At which share of Hf replaced by Zr does the lattice parameter a of HfRe2 (P6_3/mmc) reach 5.265 Å, within 0.002 Å? This section answers the question with r2SCAN calculations in VASP. Calculations are available at 0, 25, 50, 75 and 100 % and at no other settings.

The search begins with a run at 25 %, which gives 5.250 Å. This is too low, and a single run does not show which way to go. So a second run is made at 50 %. It gives 5.258 Å. A linear estimate from the last two runs puts the target near 72 %. The nearest setting we can use is 75 %. It gives 5.265 Å. This is within the tolerance, so the search ends after three runs.